To find the strain along [100] under uniaxial stress at which Mg3Te2Se (Imm2) attains a volume per atom of 30.8 Å³, within 0.1 Å³, we performed a series of PET-MAD-S 1.6 calculations with UPET. Since runs are possible only at -1.5, 0, +1.5 and +3 %, the answer is restricted to these values.

We began at 0 %, where the calculation yields 31.1 Å³.

It is known that stretching a crystal usually gives it more volume. As the current result was too high, this pointed to -1.5 % as the next setting, and the run there gave 30.9 Å³. This value lies within the tolerance, so the search was complete after two runs.